Among 15 crystals that contain tin, the aim is a mean nearest-neighbour distance of 2.1540 Å within 0.0200 Å. Candidates are calculated one after another with HSE06 in VASP 6.6.1. Already available for all candidates is the mean atomic mass, listed here.

| candidate | mean atomic mass (u) |
|---|---|
| Cu2HgSnTe4 (C2) | 120 |
| Sr2TiSnO6 (Fm-3m) | 44 |
| ZrSnO4 (I4_1md) | 46 |
| Ca3SnO (Pm-3m) | 51 |
| Si2SnO6 (C222) | 30 |
| SiSnPb2P4 (I-4) | 86 |
| SrSnO3 (I4/mcm) | 51 |
| CdSnP2 (I-42d) | 73 |
| CdSnO3 (R-3) | 56 |
| SnPbTe2 (R3m) | 145 |
| Ca6SiSnO2 (Fm-3m) | 42 |
| MgSnO3 (cubic perovskite) | 38 |
| SiSn (P6_3mc) | 73 |
| Na2MgSnSe3S (Cm) | 57 |
| ZrSnO4 (P-42_1m) | 46 |

Among crystals that contain tin, a higher mean atomic mass has mostly gone with a larger mean nearest-neighbour distance in earlier results, and the search uses this as a guide.

The first candidate is Ca6SiSnO2, with a mean nearest-neighbour distance of 2.5839 Å. The next candidate, Si2SnO6, has a lower mean atomic mass (30 u), as the last result was too high. It gives 1.6431 Å. From a linear estimate through the last two results, the target lies near a mean atomic mass of 37 u. The closest remaining candidate is MgSnO3, at 38 u, which gives 2.1522 Å. The target of 2.1540 Å is met within the tolerance by this crystal, and no further candidates are needed.